### Biaxial strain in the (0001) plane needed for a given in-plane stress in VGe2Sb (R3m)

The question here is at which biaxial strain in the (0001) plane the in-plane stress of VGe2Sb (R3m) reaches 0.820 GPa, within 0.200 GPa. It is answered with PBEsol calculations in VASP. For this question the available runs cover -1.6, -0.8, +0.8 and +1.6 % only.

The opening run is made at +1.6 % and comes out at 1.869 GPa. Given that more stretching needs more tensile stress, a result that is too high calls for a move toward +0.8 %. The run there gives 0.959 GPa. With this the result falls inside the tolerance, so no further runs are needed.